We look for the pressure at which TiSi (Pnma) has a lattice parameter c of 4.951 Å, within 0.003 Å, and run PBE calculations in VASP 6.6.1 to find it. We can run the calculations only at 0, 2, 4 and 6 GPa.

The first run, at 0 GPa, gives 5.007 Å. With the value too high, we turn to 4 GPa, because pressure usually shortens the lattice parameters. This run gives 4.968 Å. A straight line through the last two points meets the target at roughly 5.7 GPa. At 6 GPa, the nearest setting, we get 4.950 Å. That is close enough to the target of 4.951 Å, and the search ends.